Question: at which strain along [1-100] under uniaxial stress does Si3C (R3m) reach a mean nearest-neighbour distance of 1.998 Å, to within 0.001 Å? The answer comes from Tersoff calculations run in LAMMPS 22 Jul 2025. The available runs cover -4.5, -3, -1.5 and 0 %, and nothing in between or beyond.

We start at 0 %, which gives 2.004 Å. So far the result is too high. We know that stretching a crystal usually moves its atoms apart, so the search moves to -1.5 %. That run gives 1.998 Å. That result is within the tolerance, which ends the search.